Mo4Se3S5 (Cm): the biaxial strain in the (100) plane that gives a wanted effective hole mass

We searched for the biaxial strain in the (100) plane that brings the effective hole mass of Mo4Se3S5 (Cm) to 0.86 mₑ within 0.02 mₑ, using PBE+D3(BJ) in GPAW. The calculations are limited to -3.6, -2.4, -1.2 and 0 %.

A first calculation at 0 % yields 0.80 mₑ. With the first run at an extreme setting and its value too low, the search can only continue to one side. -1.2 % gives 0.87 mₑ. The result is within tolerance, which ends the search after two runs.